We are looking among 12 crystals of four elements for one with a Debye temperature of 292.73 K, give or take 10.00 K. Candidates are calculated one by one with HSE06 in the unnamed code. Here is the volume per atom of each candidate, taken from earlier calculations:

\begin{tabular}{lrr}
\hline
candidate & structure & volume per atom (Å³) \\
\hline
MnCoRhGe & F-43m & 13.1 \\
Sc2InCu3O6 & C2/m & 13.1 \\
SrCuAuGe2 & I-4m2 & 20.1 \\
Ca2MgHg3O6 & C2/m & 16.0 \\
TaWMo2N4 & Amm2 & 10.1 \\
ZnGaCuS3 & Cm & 19.3 \\
MgSiSbAs & I2\_12\_12\_1 & 26.6 \\
HfTi3CN3 & Pm-3m & 10.1 \\
SrMnSO6 & P312 & 11.6 \\
ZnGa2SiAs4 & I-42m & 22.3 \\
SiGe4SnN8 & Pm & 12.6 \\
Ca2GaAgSe4 & I-42m & 30.3 \\
\hline
\end{tabular}

Within crystals of four elements, the Debye temperature is mostly lower when the volume per atom is larger, based on earlier results. We lean on that here.

Starting with TaWMo2N4, we get a Debye temperature of 617.45 K. Above target, so on to ZnGa2SiAs4, where the volume per atom is larger (22.3 Å³). It gives 362.55 K. From the last two runs, a linear estimate suggests a volume per atom near 25.6 Å³. MgSiSbAs is closest among the rest at 26.6 Å³, and it comes out at 293.10 K. The search is done, since this crystal is the match. Total: three runs.